Searching among crystals that contain nitrogen for a given band gap

Which of 10 crystals that contain nitrogen reaches a band gap of 2.18 eV, within 0.10 eV, is settled by calculation. With vdW-DF2 in SIESTA, the candidates are treated one at a time. The geometry of each crystal comes from an earlier relaxation with PBE, which is a different method from the one used here.

For every candidate the mean atomic mass is already known, and the table below lists it.

| candidate | structure | mean atomic mass (u) |
|---|---|---|
| BaSnN3 | cubic perovskite | 60 |
| ScInN2 | C2/m | 47 |
| HfVN2 | P-6m2 | 64 |
| Zr4Hf3N7 | Immm | 71 |
| Sc2Al3BN6 | P3m1 | 22 |
| ZnGeN2 | R3m | 42 |
| Hf5GeN8 | Pm | 77 |
| Mg3ZnSi2Sn2N8 | C2 | 34 |
| BN | wurtzite | 12 |
| Sc3Al3In2N8 | Cm | 35 |

The choice is guided by what earlier results show for crystals that contain nitrogen: a higher mean atomic mass usually comes with a smaller band gap.

The search starts with Zr4Hf3N7. Its band gap is 0.00 eV. This is too low, so the next candidate should have a lower mean atomic mass: ScInN2, with a mean atomic mass of 47 u. It gives 1.44 eV. Joining the last two results by a straight line, we expect the target at a mean atomic mass of about 35 u. Among those left, Sc3Al3In2N8 (35 u) is nearest and gives 1.91 eV. To bring the value up, we move to a lower mean atomic mass and take Sc2Al3BN6, at 22 u. The calculation gives 2.52 eV. A straight line through the last two points meets the target at a mean atomic mass of about 29 u. The nearest candidate left, Mg3ZnSi2Sn2N8 with 34 u, gives 2.13 eV. Its result lies within the tolerance of the target, so this is the crystal sought, found after five runs.